Locating a crystal with a given minimum direct gap among crystals that contain aluminium

Here, 13 crystals that contain aluminium are candidates. One of them should have a minimum direct gap of 4.0 eV, within 0.1 eV. The candidates are calculated one by one with HSE06@PBE, using GPAW. A separate method, PBEsol, was used earlier to relax the structures.

The table below gives the known mean atomic mass of every candidate.

```
candidate  structure  mean atomic mass (u)
Al3GaAs3P         Pm                    51
BaZrAl2O6      I-42m                    38
AlH3            R-3c                     8
Al3Ga2P5        Imm2                    38
Al2Te3            R3                    87
YAlGaN3           Cm                    38
MgAl2S4       spinel                    30
Al5GaP6           Pm                    33
Al4AsP3           Pm                    34
YAl3Ga2N6       P3m1                    33
AlInHgTe4        I-4                   122
AlGaO3           R3m                    29
InAlSb2       Pmc2_1                    96
```

Among crystals that contain aluminium, a higher mean atomic mass has mostly been found together with a smaller minimum direct gap. The choice of candidates is guided by this.

For AlGaO3, taken first, a minimum direct gap of 4.7 eV is found.

Too high a value is found. Next comes Al3GaAs3P, whose mean atomic mass is higher, at 51 u. The result is 2.0 eV.

A linear estimate points to a mean atomic mass of about 35 u. Among the remaining crystals, Al4AsP3 is closest (34 u). For it, 2.1 eV is found.

Too low a value is found. Next comes MgAl2S4, whose mean atomic mass is lower, at 30 u. The result is 3.5 eV.

The search ends without a match. From the results so far and the search rule, the wanted crystal should have a mean atomic mass between 29 u and 30 u. No untried candidate falls in this range. The closest result was obtained for MgAl2S4, at 3.5 eV.